The question here is which of the 10 crystals that contain arsenic comes to an effective electron mass of 0.26 mₑ, to within 0.01 mₑ. Calculations are done one candidate at a time, with LDA in SIESTA 5.4.2. Structures were taken as relaxed with PBE prior to the calculations reported here.

For each candidate, the band gap is already known from earlier calculations and is given here.

```
candidate     structure  band gap (eV)
Al2AsP              R3m           1.26
Na2TaAsO6           R-3           2.07
Al3Ga2As5           R3m           0.80
Al4GaInAs4P2       Pmm2           1.27
K2TaAsO6          Fm-3m           1.36
Al5As2P3            R3m           1.22
Al4Sb2AsP            P1           0.64
K4BeAsP             R3m           0.82
ScGaAs2             R3m           0.65
Al2GaAs2P          Imm2           1.41
```

Earlier work on crystals that contain arsenic suggests that their band gaps and effective electron masses mostly rise together, a larger band gap going with a larger effective electron mass. That guided the selection here.

A first calculation for K2TaAsO6 returns 0.35 mₑ.

With the result too high, the next choice is Al2AsP, which has a smaller band gap (1.26 eV). The calculation gives 0.32 mₑ.

Draw a straight line through the last two results. It reaches the target near a band gap of 1.06 eV. The closest remaining candidate is Al5As2P3 (1.22 eV), and it gives 0.33 mₑ.

The rule of thumb fails for Al5As2P3: its result is further from the target than before. Band gap therefore cannot be the only factor, and the search continues. With the result too high, the next choice is K4BeAsP, which has a smaller band gap (0.82 eV). The calculation gives 0.26 mₑ.

The search ends with this crystal, whose result is within the tolerance.